Finding the biaxial strain in the (0001) plane at which AlGaSbAs (R3m) has a given mean nearest-neighbour distance

We want the mean nearest-neighbour distance of AlGaSbAs (R3m) to be 2.5543 Å, within 0.0020 Å. The question is which biaxial strain in the (0001) plane gives this. Calculations with PBE in GPAW answer it. A calculation is possible at -2, -1, 0, +1 and +2 %, but at no other setting.

The first run is at 0 %. It gives 2.5446 Å. We have a value that is too low. It is known that stretching a crystal usually moves its atoms apart. This points to +2 % as the next setting. That run gives 2.5623 Å. By a linear estimate, the target is reached at about +1.1 %. We take +1 %, the nearest setting. The run gives 2.5534 Å. This is within the tolerance, so the search ends.